**Which of the crystals of space group P3_121 has the wanted band gap**

The aim is to identify, among 8 crystals of space group P3_121, a crystal with a band gap of 6.32 eV within 0.10 eV, calculating the band gap of one candidate after another with HSE06@PBE in GPAW 26.7.0. Before these calculations, each structure was relaxed with PBE.

The mean atomic mass of every candidate is already known and is listed below.

| candidate | mean atomic mass (u) |
|---|---|
| GaPO4 | 27.4 |
| GaSbO4 | 42.6 |
| GaBiO4 | 57.1 |
| GaAsO4 | 34.8 |
| S | 32.1 |
| BeH2 | 3.7 |
| AlPO4 | 20.3 |
| BeBr2 | 56.3 |

Earlier results for crystals of space group P3_121 point to a tendency for the band gap to be smaller when the mean atomic mass is higher, and the search makes use of this.

1. The first candidate is GaSbO4, with a calculated band gap of 3.89 eV.
2. Since the result lies below the target, the next candidate should have a lower mean atomic mass. The crystal AlPO4, with 20.3 u, gives 7.43 eV.
3. A straight line through the last two results puts the target at a mean atomic mass of about 27.3 u. Of the candidates left, GaPO4 comes nearest, at 27.4 u, and gives 6.31 eV.

With this the result falls inside the tolerance, which identifies the crystal that was looked for.